Share of Te replaced by Se as a handle on the volume per atom of MgTe (zinc blende)

So, for MgTe (zinc blende), we're looking for the share of Te replaced by Se where the volume per atom comes out at 32.4 Å³, within 0.4 Å³. Each run is a PBE calculation in VASP. Here the choice is fixed in advance: a run is possible at 0, 25, 50, 75 and 100 % and at no other setting.

At 100 %, the first calculation comes out at 26.9 Å³. Because the first run used an extreme setting and undershot, every remaining candidate lies on the same side. Next up is 75 %, and it comes out at 28.7 Å³. A straight line through the last two runs hits the target at about 24 %. The nearest available setting is 25 %, and there we get 32.4 Å³. So we are within the tolerance of the target and can stop here.